The question is which biaxial strain in the (001) plane brings the mean nearest-neighbour distance of Ca4Mg7Zn (Amm2) to 3.120 Å, within 0.001 Å. It is answered with PBEsol in GPAW 26.7.0. The data set covers -1, 0, +1 and +2 % and no other settings.

First run: at +1 %, 3.142 Å.

Because stretching a crystal usually moves its atoms apart, a value that is too high calls for a move to -1 %. The run with -1 % gives 3.120 Å.

This is within the tolerance. The search ends here.